At which biaxial strain in the (100) plane does the minimum direct gap of Sr2PdO3 (Immm) come to 2.32 eV, within 0.02 eV? This is answered with calculations using HSE06@PBE in GPAW. All structures used here had first been relaxed with PBE. At settings other than -1.5, -0.75, 0, +0.75 and +1.5 %, no runs could be done.

At 0 %, the first calculation gives 2.23 eV. This lies below the target. To find out which way to go, a second run is made at +0.75 %, and it gives 2.14 eV. A linear estimate from the last two runs puts the target at about -0.75 %, so the next run is at -0.75 %, the nearest setting available. It gives 2.33 eV. This meets the target within the tolerance, which ended the search.